Calculations with PBE in VASP, made for one candidate at a time, are to find which of 11 crystals that contain sulfur has a density of 6.6 g/cm³, within 0.1 g/cm³. The search can draw on the mean atomic mass of each candidate, already known and given in the table below.

| candidate | mean atomic mass (u) |
|---|---|
| Li2Cu2MoS4 (I-42m) | 41 |
| Pb8Te3Se4S (P3m1) | 149 |
| Zn4SeS3 (R3m) | 55 |
| ZrZnCu2S4 (I-4) | 51 |
| Mo6PbSe4S4 (P-1) | 82 |
| Cu5Se2S3 (R3m) | 57 |
| CsGaS2 (C2/c) | 67 |
| Zr3Te2S (R32) | 93 |
| NaSmS2 (P4/mmm) | 59 |
| La4NiS6O (P6_3mc) | 69 |
| MgFeS2O8 (C2/m) | 23 |

The choice of candidates rests on earlier results for crystals that contain sulfur: in these, a higher mean atomic mass usually comes with a higher density. The calculation for the first candidate, MgFeS2O8, yields 3.2 g/cm³. This is too low, so a crystal with a higher mean atomic mass comes next: Mo6PbSe4S4, with a mean atomic mass of 82 u. It gives 6.6 g/cm³. The value matches 6.6 g/cm³ within the tolerance, so this is the crystal sought.